At which strain along [100] under uniaxial stress does the mean nearest-neighbour distance of Si4GeC3 (Cm) reach 1.9576 Å, give or take 0.0010 Å? Calculations with MACE-MPA-0 in MACE 0.3.16 can answer that. The possible settings are -4.5, -3, -1.5 and 0 %. Runs at other values are not an option.

We start at 0 % and get 1.9647 Å. Physics gives a clear hint here, since stretching a crystal usually moves its atoms apart. As the value so far is too high, the next step is −1.5 %, which yields 1.9595 Å. The step was in the right direction but too short, so we go on to −3 % and get 1.9544 Å. The search ends without a match. Settings −3 % and −1.5 % sit next to each other and bracket the target of 1.9576 Å, but both results miss it by more than the tolerance. Of the two, −1.5 % comes closer, with 1.9595 Å. Drawing a straight line between them puts the target at roughly −2.1 %.